Among 10 crystals that contain magnesium, we look for an effective electron mass of 0.512 mₑ, allowing a tolerance of 0.009 mₑ. The effective electron mass is computed with PBEsol in VASP, one candidate at a time.

Earlier calculations provide the band gap for every candidate. These values are collected below.

```
candidate                  band gap (eV)
Li6MgCl8 (Fm-3m)                     6.0
Mg3Zn5SeS7 (P3m1)                    1.7
Mg4CdO5 (Immm)                       2.3
Mg3ZnS4 (Cmmm)                       1.2
MgHf4ZnO10 (Amm2)                    4.4
Mg3HgSe4 (Pm)                        1.2
Mg3CdSeS3 (R3m)                      2.3
Mg3Te2Se (I-4m2)                     2.1
MgZn5S6 (Pmm2)                       2.2
MgSnO3 (cubic perovskite)            0.9
```

Earlier results for crystals that contain magnesium show that those with a larger band gap mostly have a larger effective electron mass. This tendency guides the choice among the candidates.

The first candidate is MgSnO3, with an effective electron mass of 0.224 mₑ. The value falls short of the target, so we turn to a larger band gap and calculate MgHf4ZnO10 (4.4 eV), which yields 0.516 mₑ. This crystal is therefore the one that was sought, and the search ends after two runs.